The aim of this experiment is to find the pressure at which Nb2Mo2CN3 (P3m1) has a lattice parameter a of 2.8749 Å, with a tolerance of 0.0010 Å. The runs use PET-OMAD-S in UPET. Within this protocol, a run can be made at each of 0, 1.5, 3, 4.5 and 6 GPa, and at no setting outside this list.

A first calculation at 0 GPa returns 2.8947 Å. So far the result is too high. It is known that pressure usually shortens the lattice parameters. The search therefore continues with 1.5 GPa, and the calculation returns 2.8896 Å. The last two runs, joined by a straight line, point to roughly 5.8 GPa. The closest setting that can be used is 6 GPa, and it yields 2.8750 Å. That is within the tolerance, and no further run is needed.